Here, 14 point defects in crystals that contain magnesium are candidates, and the task is to find one whose substitution energy is 5.57 eV, within 0.10 eV. Substitution energy is calculated for each in turn with PET-OMat-S in UPET 0.3.1. Each candidate's change in volume per atom, known from earlier calculations, is given in the following table.

| candidate | crystal structure | defect | change in volume (%) |
|---|---|---|---|
| Mg3ZnO4 | Cmmm | Ga-doped, cell of 32 atoms | 1.844 |
| LaMgNi4 | F-43m | Cd-doped, cell of 24 atoms | 0.612 |
| LaMg4Si3 | P4/mmm | Bi-doped, cell of 32 atoms | 3.059 |
| MgCdTe2 | P3m1 | Bi-doped, cell of 36 atoms | 0.733 |
| MgCd3Te4 | R3m | Ga-doped, cell of 32 atoms | -0.504 |
| MgHfTiO5 | C2/m | La-doped, cell of 48 atoms | 2.408 |
| MgSnO3 | R-3 | Si-doped, cell of 40 atoms | -2.598 |
| Mg4GeSn | P4/mmm | N-doped, cell of 24 atoms | -1.329 |
| MgSiP2 | I-42d | Be-doped, cell of 40 atoms | -1.978 |
| MgSiO3 | R-3 | In-doped, cell of 40 atoms | 4.748 |
| Mg4AlSb | R-3m | Pb-doped, cell of 24 atoms | 1.856 |
| MgZnAl4O8 | Cm | In-doped, cell of 28 atoms | 3.472 |
| MgSnSb2 | R3m | In-doped, cell of 28 atoms | -0.286 |
| Na2Mg2SbAs | Pmma | Ge-doped, cell of 24 atoms | -2.034 |

For point defects in crystals that contain magnesium, earlier results indicate that the substitution energy is mostly higher where the change in volume per atom is larger, which informs the choice of candidate. Starting with Cd-doped LaMgNi4, the substitution energy comes out as 0.29 eV. In-doped MgSiO3 follows, as its change in volume per atom of 4.748 % is larger and the last result was too low. The result is 5.59 eV. The search is complete, since this crystal's result is within the tolerance.